# Adjusting biaxial strain in the (0001) plane to reach a set density for WMoSe2S2 (P3m1)

Calculations with CHGNet 0.3.0+D3(BJ) in the chgnet package are used to find the biaxial strain in the (0001) plane at which the density of WMoSe2S2 (P3m1) equals 7.46 g/cm³ to within 0.01 g/cm³. No settings other than 0, +1, +2 and +3 % can be run.

Starting at +2 %, the result is 7.28 g/cm³. Status: the value is too low. It is known that stretching a crystal usually lowers its density. Setting +1 % lies on the side this indicates, and its result is 7.37 g/cm³.

By a linear estimate the target lies at about 0.0 %. The nearest setting, 0 %, is run next and gives 7.45 g/cm³. This is within tolerance of the target, and the search ends.